This search seeks the share of Se replaced by S for which the lattice parameter c of Ni3Se4 (C2/m) equals 6.09 Å within 0.01 Å. All runs are r2SCAN calculations in the unnamed plane-wave code. Only the settings 0, 6.25, 12.5 and 25 % are available for calculation.

The search starts at 12.5 %, which gives 6.11 Å. This is above the target. Since one run gives no direction, a second is made at 25 %. The result is 6.09 Å. The deviation from 6.09 Å is within the tolerance. In total, the search took two runs.